The aim here is to find the strain along [0001] under uniaxial stress at which CoIr2Ru3 (P-3m1) has a volume per atom of 13.790 Å³, within 0.010 Å³. The volume per atom was calculated with PET-OMat-S in UPET 0.3.1. Runs could be performed only at -1.5, -0.75, 0, +0.75 and +1.5 %.

Starting at 0 %, we obtain 13.650 Å³. Our value is too low. We know that stretching a crystal usually gives it more volume, so the next setting to try is +0.75 %, and it yields 13.719 Å³.

A straight line through the last two runs reaches the target at about +1.52 %. The nearest available setting is +1.5 %, which gives 13.789 Å³. This is within the tolerance of the target, and the search ends here.